This memo reports a search among 12 films with (11-20) faces for one with an electron affinity of 4.073 eV, to within 0.050 eV. Candidates are calculated one after another with r2SCAN+D4 using the unnamed code. Before these calculations, all structures were relaxed using r2SCAN.

Known values of the band gap, from earlier calculations, are as follows.

```json
[
  {"candidate": "MgZnSe2(11-20)", "crystal structure": "P3m1", "film": "6.2 Å", "band gap (eV)": 3.05},
  {"candidate": "Be4CdSe2S3(11-20)", "crystal structure": "R3m", "film": "3.6 Å", "band gap (eV)": 3.63},
  {"candidate": "Cd3SeS2(11-20)", "crystal structure": "P-3m1", "film": "7.7 Å", "band gap (eV)": 0.61},
  {"candidate": "MgS2(11-20)", "crystal structure": "R-3m", "film": "10.0 Å", "band gap (eV)": 1.41},
  {"candidate": "Al2In2P3N(11-20)", "crystal structure": "P3m1", "film": "5.8 Å", "band gap (eV)": 1.35},
  {"candidate": "GaInBiAs(11-20)", "crystal structure": "R3m", "film": "13.2 Å", "band gap (eV)": 0.48},
  {"candidate": "ZnHgTeSe(11-20)", "crystal structure": "P3m1", "film": "6.4 Å", "band gap (eV)": 1.82},
  {"candidate": "HgZnTe2(11-20)", "crystal structure": "R3m", "film": "11.1 Å", "band gap (eV)": 1.21},
  {"candidate": "Zn2BeSe2S(11-20)", "crystal structure": "P3m1", "film": "5.7 Å", "band gap (eV)": 2.56},
  {"candidate": "ZnSe(11-20)", "crystal structure": "wurtzite", "film": "6.1 Å", "band gap (eV)": 2.81},
  {"candidate": "CaSb2O6(11-20)", "crystal structure": "P-31m", "film": "5.3 Å", "band gap (eV)": 2.87},
  {"candidate": "GaInAs2(11-20)", "crystal structure": "R3m", "film": "8.3 Å", "band gap (eV)": 1.37}
]
```

Among films with (11-20) faces, a larger band gap has mostly gone with a smaller electron affinity in earlier results, and the search uses this as a guide.

Zn2BeSe2S(11-20) was calculated first and gives 3.616 eV.

Next, ZnHgTeSe(11-20), picked for its smaller band gap of 1.82 eV because the last value was too low. It returns 3.796 eV.

Linear estimate from the last two results: a band gap of about 0.68 eV. The closest candidate left is Cd3SeS2(11-20), at 0.61 eV, which yields 4.736 eV.

On a linear estimate, the target corresponds to a band gap of about 1.46 eV. Running MgS2(11-20), the closest remaining candidate at 1.41 eV, gives 3.779 eV.

Drawing a straight line through the last two points places the target near a band gap of 1.16 eV. HgZnTe2(11-20) (1.21 eV) is nearest among those left and gives 4.039 eV.

Since this crystal fits, the search stops after five runs.